This section looks for a bulk modulus of 34 GPa among 8 crystals of space group P-43m that contain selenium, with a tolerance of 2 GPa. Calculations use MACE-MPA-0 in MACE and are done one by one.

Earlier calculations provide the mean nearest-neighbour distance for all candidates. They are listed here.

```
candidate   mean nearest-neighbour distance (Å)
Zn4SeS3                                   2.382
Mg4TeSe3                                  2.635
Rb4HfSe4                                  2.975
Na7LiSe4                                  2.904
Rb4TiSe4                                  2.882
NaHfCu3Se4                                2.543
K4SeS4                                    2.755
Zn4TeSe3                                  2.528
```

For crystals of space group P-43m that contain selenium, a larger mean nearest-neighbour distance mostly goes with a lower bulk modulus. The choice of candidate follows this.

A first calculation on Mg4TeSe3 gives 46 GPa.

Too high. Next is Rb4TiSe4, whose mean nearest-neighbour distance is larger at 2.882 Å. The result is 14 GPa.

The linear estimate for the mean nearest-neighbour distance is about 2.728 Å. K4SeS4 comes closest among the remaining candidates, at 2.755 Å. Result: 17 GPa.

Result: none found. The search rule and the data collected place the mean nearest-neighbour distance of the wanted crystal between 2.635 Å and 2.755 Å. Every candidate not yet tried lies outside this range. The closest value was Mg4TeSe3's, at 46 GPa.